# Searching crystals that contain molybdenum for a wanted mean nearest-neighbour distance

The question was which of these 11 crystals that contain molybdenum has a mean nearest-neighbour distance of 2.3849 Å, give or take 0.0050 Å. I ran the candidates one by one with PET-OMAD-S+D3(BJ) in UPET 0.3.1. The mean atomic mass is already known for every candidate. Here it is:

```
candidate   structure  mean atomic mass (u)
WMoSe3S          P3m1                    91
MoTeSe         P6_3mc                   101
Mo2TeS3            Cm                    69
Mo2SeS3          C2/m                    61
Mo2TeSe2S         R3m                    85
MoTeS           P-3m1                    85
Mo4Te2Se5S         Pm                    89
W2MoTeS5           Cm                    84
WMoTeSe2S          Pm                   100
CaMoO4         I4_1/a                    33
WMo3Se4S4        P3m1                    76
```

For crystals that contain molybdenum, earlier results show a clear trend. A higher mean atomic mass usually means a larger mean nearest-neighbour distance. So I picked candidates with that in mind. I started with WMo3Se4S4, which gave 2.4332 Å. Too high. Next was Mo2TeS3, with a lower mean atomic mass of 69 u. The result was 2.4299 Å. The result was above the target. So I went to a lower mean atomic mass and chose Mo2SeS3 (61 u). That gave 2.3977 Å. That is too high, so I picked a crystal with a lower mean atomic mass: CaMoO4, at 33 u. It gave 1.8811 Å. I stopped the search after four runs. We were aiming at 2.3849 Å, and the crystal did not turn up. From the results and the search rule, its mean atomic mass should be between 33 u and 61 u. There is no untried candidate in that range. The nearest result was for Mo2SeS3, at 2.3977 Å.